**Screening crystals that contain gallium for a target volume per atom**

The search looked for a volume per atom of 9.24 Å³, within 0.70 Å³, among 13 crystals that contain gallium. Each candidate was calculated in turn in VASP 6.6.1 at the r2SCAN level. For all candidates, the mean atomic mass was known beforehand:

| candidate | mean atomic mass (u) |
|---|---|
| GaB2P3 (P3m1) | 30.7 |
| Al2Ga2SbAs2P (Ama2) | 62.0 |
| Ga2AsN (Cm) | 57.1 |
| Y2GaInS6 (P-6m2) | 55.5 |
| Al3Ga3Sb4As2 (Pm) | 77.2 |
| AlGa2InSb4 (P-42m) | 96.0 |
| Ga2BAsP2 (I-4m2) | 47.9 |
| ScAlGaN3 (P3m1) | 30.6 |
| GaInAsP (Pm) | 72.6 |
| Ga2PbTe4 (Cccm) | 122.4 |
| AlGa4In3N8 (Pm) | 47.6 |
| SrGa2P2 (P6_3/mmc) | 57.8 |
| Ga3AsN2 (P3m1) | 52.0 |

Earlier results for crystals that contain gallium showed that those with a higher mean atomic mass mostly had a larger volume per atom, and this guided the choice of candidates.

For the first candidate, Ga2PbTe4, the result was 32.77 Å³. A candidate with a lower mean atomic mass was needed because the result was too high. GaB2P3, with 30.7 u, gave 14.26 Å³. The value lay above the target, so ScAlGaN3, with a lower mean atomic mass (30.6 u), followed. It gave 9.71 Å³. As this crystal met the target of 9.24 Å³, it was taken as the result of the search.